At which share of S replaced by Te does the density of Sn2SeS3 (Cm) come to 6.1 g/cm³, give or take 0.1 g/cm³? We answer this with PBE+D3(BJ) runs in VASP 6.6.1. The available settings are limited to 0, 33.3, 66.7 and 100 %, and the answer must be sought among these.

Starting point 33.3 %, result 5.5 g/cm³.

That is too low, and one run doesn't show which way to go, so we tried 100 % next. It gives 6.7 g/cm³.

The linear estimate says about 67 %. We ran the nearest available setting, 66.7 %, and got 6.2 g/cm³.

That is within the tolerance, so the search stops here after three runs.

Below is the full list of runs described above, kept in run order.

| share replaced (%) | density (g/cm³) |
|---|---|
| 33.3 | 5.5 |
| 100 | 6.7 |
| 66.7 | 6.2 |